The question here is what biaxial strain in the (001) plane brings the minimum direct gap of MgF2 (rutile) to 6.952 eV, within 0.007 eV. Runs with PBEsol in VASP are used to find it. The settings covered by the runs are -1, -0.5, 0, +0.5 and +1 %. No other settings can be checked with this data.

The first setting tried is -1 %, and the result is 6.984 eV. The search started at one end of the available settings. That first value is too high, so the remaining candidates all lie on one side, and -0.5 % comes next. Its result is 6.950 eV. This is within the tolerance, so the search ends at -0.5 % with 6.950 eV, after two runs in total. By interpolation between the runs, the setting that gives exactly 6.952 eV is about -0.529 %.